Among 12 crystals of space group Amm2, a crystal with a formation energy of −2.6619 eV/atom, to within 0.1000 eV/atom, was sought. Candidates were calculated one after another with PBE, using CP2K. The following table records the mean nearest-neighbour distance of the candidates, taken from calculations made earlier.

| candidate | mean nearest-neighbour distance (Å) |
|---|---|
| Al4AsP3 | 2.3971 |
| TaNbSe5 | 2.5253 |
| Ca2GaAg | 2.9597 |
| CaZr3Pb2O9 | 2.1062 |
| Ba2CaTi3O9 | 2.0435 |
| AlIn3P4 | 2.4850 |
| HfTiSn2O6 | 1.9886 |
| Sc3Cd2AgSn3 | 2.8981 |
| BaZr3Pb2O9 | 2.1634 |
| Ta3SbO10 | 1.8811 |
| KSn2BiO6 | 2.1671 |
| KScSn2O6 | 2.1167 |

Earlier results for crystals of space group Amm2 showed that those with a larger mean nearest-neighbour distance mostly had a higher formation energy, and this guided the choice of candidates.

For Sc3Cd2AgSn3, the first candidate, the calculated formation energy was −0.3270 eV/atom.

The value lay above the target, so the search moved to a smaller mean nearest-neighbour distance. For BaZr3Pb2O9, with 2.1634 Å, the calculation gave −2.7451 eV/atom.

The crystal was therefore the one sought, and the search concluded.